Finding the biaxial strain in the (001) plane that gives Na2GeO3 (Cmc2_1) a set in-plane stress

We sought the biaxial strain in the (001) plane at which the in-plane stress of Na2GeO3 (Cmc2_1) reached 2.39 GPa to within 0.30 GPa, using PET-OMat-S calculations in UPET. The search was limited to the settings for which runs were possible, namely -3, -1.5, +1.5 and +3 %.

The first run, at +1.5 %, gave 1.59 GPa. Because more stretching needs more tensile stress, and the value so far was too low, we moved to +3 %. It gave 2.92 GPa. The target of 2.39 GPa fell between the results of two adjacent settings, +1.5 % and +3 %. Neither was within the tolerance, so the search found no setting. The closest result, 2.92 GPa, came from +3 %. A linear estimate placed the target near +2.4 %.